We search 15 crystals that contain ruthenium for one with a net spin moment per atom of 0.18 μB (to within 0.02 μB), calculating candidates one by one with PBEsol in Quantum ESPRESSO.

Earlier calculations provide the following densities of states near the Fermi level for the candidates.

| candidate | structure | DOS within 0.2 eV of the Fermi level (states/eV per atom) |
|---|---|---|
| CoRu3 | Imm2 | 1.032 |
| Co3RuSi4 | R3 | 0.609 |
| CoNiRu2 | P3m1 | 1.175 |
| Sr2RuPbO6 | P4/mmm | 0.302 |
| CaRuO3 | I4/mcm | 0.726 |
| HfRuSn2O6 | P4/mmm | 0.375 |
| CoRuSiGe | Pmn2_1 | 0.605 |
| La2ScRuO6 | Fm-3m | 0.348 |
| TiRuBi2O6 | P4/mmm | 0.460 |
| SrRuO3 | I4/mcm | 0.535 |
| La2AlRuO6 | P4/mmm | 0.339 |
| SrHfRu2O6 | Fm-3m | 0.721 |
| Co2Ag3Ru | P2/m | 1.060 |
| LiLaRu2O6 | Imm2 | 0.756 |
| AlRuSb2O6 | C2/m | 0.337 |

Earlier results for crystals that contain ruthenium show that those with a higher density of states near the Fermi level mostly have a larger net spin moment per atom, which guides our choice among them. Our first calculation, for CaRuO3, yields 0.07 μB. The value is too low, and CoRu3, having a higher density of states near the Fermi level of 1.032 states/eV per atom, is therefore examined. It gives 0.17 μB. This is the crystal we were after, which completes the search.